# Which biaxial strain in the (100) plane gives WMo4S10 (Cm) the wanted volume per atom

At which biaxial strain in the (100) plane does the volume per atom of WMo4S10 (Cm) reach 17.78 Å³, within 0.04 Å³? We answer this with PBE+D3(BJ) calculations in VASP. Only the settings 0, +1, +2 and +3 % can be computed, and the search is restricted to them.

The first run, at 0 %, gives 17.21 Å³. The value so far is too low. Since stretching a crystal usually gives it more volume, the next run moves to +1 %. It gives 17.46 Å³. Drawing a straight line through the last two points gives about +2.3 %. The nearest setting we can use, +2 %, yields 17.75 Å³. That meets the target of 17.78 Å³ within the tolerance. The search ends after three runs.